The task is to find, among 10 crystals that contain lanthanum, a crystal whose band gap is 3.9 eV within 0.2 eV. Each candidate is calculated in turn with rSCAN, using VASP 6.6.1. Previous calculations supply the formation energy for all candidates. They are collected in the following table.

\begin{tabular}{lrr}
\hline
candidate & structure & formation energy (eV/atom) \\
\hline
LaScO3 & P3m1 & -3.664 \\
NaLi2LaBi2 & P-3m1 & -0.850 \\
LaSc6InN8 & C2/m & -1.721 \\
LaMg2 & cubic Laves & -0.153 \\
LaSnPb2 & P4/mmm & -0.545 \\
LaAlO3 & cubic perovskite & -3.700 \\
La2SnPbO6 & R-3 & -2.645 \\
LaScTa2O8 & P2 & -3.501 \\
NaLi2LaSb2 & P-3m1 & -0.998 \\
NaLaTi2O6 & Fm-3m & -3.352 \\
\hline
\end{tabular}

Among crystals that contain lanthanum, a higher formation energy mostly goes with a smaller band gap, as earlier results show. The search uses this to pick candidates.

The first candidate is LaMg2, with a band gap of 0.0 eV. The result is too low. With a lower formation energy of -3.352 eV/atom, NaLaTi2O6 is next and gives 2.2 eV. Below the target: the next choice is LaAlO3, with a lower formation energy of -3.700 eV/atom, giving 4.0 eV. Its value matches the target of 3.9 eV within the tolerance, so this is the crystal we were looking for.